## Matching a target effective electron mass within crystals that contain boron

We ask which of 9 crystals that contain boron has an effective electron mass of 0.491 mₑ, within 0.010 mₑ, and calculate the effective electron mass one candidate at a time with PBE+D3(BJ) in ABINIT 10.8.3. Earlier calculations give the minimum direct gap of each candidate, as the table lists.

\begin{tabular}{lrr}
\hline
candidate & structure & minimum direct gap (eV) \\
\hline
AlB3PN3 & Pmm2 & 1.5 \\
MgB2Br8 & P-3m1 & 2.1 \\
Al2GaB3N6 & Amm2 & 3.1 \\
MgB2Cl8 & P-3m1 & 3.5 \\
B4PN3 & Pmm2 & 1.2 \\
Al2B2PN3 & P-6m2 & 0.8 \\
MgB2I8 & P-3m1 & 0.9 \\
BP & wurtzite & 2.7 \\
B2PN & P-6m2 & 0.5 \\
\hline
\end{tabular}

Among crystals that contain boron, a larger minimum direct gap mostly goes with a larger effective electron mass, according to earlier results. The search uses this to pick the next candidate.

The search starts with BP and yields 0.346 mₑ. Since the value lies below the target, we choose a larger minimum direct gap and calculate MgB2Cl8 (3.5 eV), which gives 0.750 mₑ. A linear estimate from the last two results suggests a minimum direct gap of about 3.0 eV. Among those left, Al2GaB3N6 is nearest, at 3.1 eV. Its result is 0.482 mₑ. The search therefore ends with this crystal after three runs.